This section searches 12 films that contain strontium for a surface energy of 0.31 J/m², within 0.04 J/m². Each candidate is calculated in turn with PET-OMAD-S in UPET.

Previous calculations provide the mean nearest-neighbour distance of all candidates. The table below lists them.

| candidate | crystal structure | film | mean nearest-neighbour distance (Å) |
|---|---|---|---|
| SrZrAl2Ge2(010) | Imm2 | 8.5 Å | 2.64 |
| BaSrZr2O6(100) | I-42m | 11.8 Å | 2.14 |
| SrCaTeS(11-20) | R3m | 6.6 Å | 2.88 |
| SrCu2Sb2(100) | P4/nmm | 9.0 Å | 2.70 |
| SrPd2As2(100) | P4/nmm | 4.4 Å | 2.58 |
| SrSi2(11-20) | CdI2 type | 4.0 Å | 2.68 |
| SrPt2Si(11-20) | P6_222 | 10.3 Å | 2.50 |
| SrCu2SiS4(100) | I-42m | 12.3 Å | 2.27 |
| SrB2C2(100) | I4/mcm | 10.8 Å | 1.74 |
| Rb5Sr2Bi3(100) | I4/mmm | 8.8 Å | 3.56 |
| SrHfO3(100) | I4/mcm | 5.8 Å | 2.07 |
| BaSrO2(110) | P4/mmm | 10.9 Å | 2.52 |

Among films that contain strontium, a larger mean nearest-neighbour distance mostly goes with a lower surface energy. The search uses this to pick candidates.

The first run is for SrHfO3(100). It gives 1.15 J/m².

The target is lower than this. A larger mean nearest-neighbour distance is needed. SrCu2Sb2(100), with 2.70 Å, yields 0.63 J/m².

The straight line through the last two results points to a mean nearest-neighbour distance of about 3.09 Å. The next candidate is SrCaTeS(11-20), at 2.88 Å. Its value is 0.72 J/m².

SrCaTeS(11-20) does not follow the rule of thumb. Its result lies further from the target. Clearly the mean nearest-neighbour distance is not the whole story, and the search continues. Since the value is too high, we pick a candidate with a larger mean nearest-neighbour distance. That is Rb5Sr2Bi3(100), at 3.56 Å, which yields 0.28 J/m².

The tolerance is met. The search ends after four runs.